Problem: at which strain along [001] under uniaxial stress does the volume per atom of Al4Sb2AsP (Cm) reach 25.15 Å³, within 0.03 Å³? I answer this with MACE-MPA-0 calculations in MACE. For the calculations, I am limited to -3, -1.5, 0, +1.5 and +3 %.

The first run, at +3 %, gives 25.78 Å³.

With the value too high, I use the fact that stretching a crystal usually gives it more volume and pick +1.5 % next. This gives 25.62 Å³.

The straight line through the last two runs crosses the target at about -2.9 %. I therefore calculate at -3 %, the nearest setting, which yields 25.15 Å³.

The result lies within the tolerance, and I end the search.